**Sc2Ni2SnTe (R3m): solving for the pressure that yields a given density**

This search looks for the pressure that brings the density of Sc2Ni2SnTe (R3m) to 7.170 g/cm³ within 0.030 g/cm³, using GPAW 26.7.0 with PBEsol. The settings available for a run are 0, 3, 6 and 9 GPa, and nothing in between.

At 0 GPa, the first calculation comes out at 6.819 g/cm³.
The result so far is too low. Since pressure raises the density, the next run moves to 6 GPa, which gives 7.166 g/cm³.
The result falls within the tolerance, which completes the search.